Calculations with MACE-MPA-0 in MACE are used to find which of 10 crystals that contain boron has a formation energy of -0.2225 eV/atom to within 0.0400 eV/atom, treating one candidate at a time.

Earlier calculations provide the mean nearest-neighbour distance for every candidate. These values are given in the following table.

```
candidate            mean nearest-neighbour distance (Å)
FeNiB2 (P2_1/c)                                    1.949
B4PN3 (Pm-3m)                                      1.939
InBPN (P3m1)                                       1.826
Fe2CoPtB4 (Pm)                                     1.985
FePtB (Cm)                                         2.071
LaScB4C4 (P4/m)                                    1.758
ScIn2B3N6 (P31m)                                   1.702
AlB5N6 (R3)                                        1.588
BaSrLi8B4O12 (Cmmm)                                1.675
ScInB4N6 (P3m1)                                    1.638
```

For crystals that contain boron, the formation energy is mostly higher where the mean nearest-neighbour distance is larger, according to earlier results. This relation informs the selection.

The first crystal taken up is FePtB, and its formation energy is found to be -0.1254 eV/atom.

This is above the target, so a crystal with a smaller mean nearest-neighbour distance is taken next. The choice is Fe2CoPtB4, whose mean nearest-neighbour distance is 1.985 Å, and it gives -0.2072 eV/atom.

The crystal thus meets the target of -0.2225 eV/atom, and the search concludes.